The aim here is to find the thickness of a film with (001) faces at which CaO (rock salt) has a band gap of 4.292 eV to within 0.005 eV. We address this with HSE06@PBE in GPAW 26.7.0. The geometries used throughout were relaxed beforehand with PBEsol, a different method from the one used for the properties. Runs are available at 7.2, 9.6, 11.9 and 14.3 Å and at no other settings.

A first run at 7.2 Å returns 4.249 eV. Because the first run was already at a limit of the range and came out too low, the remaining choices all fall on one side. 11.9 Å was next in line and produced 4.331 eV. The results at 7.2 Å and 11.9 Å lie on either side of the target, so 9.6 Å, which lies between them, is the next setting to try. It gives 4.292 eV. The result falls within the tolerance, so this setting is the one we keep.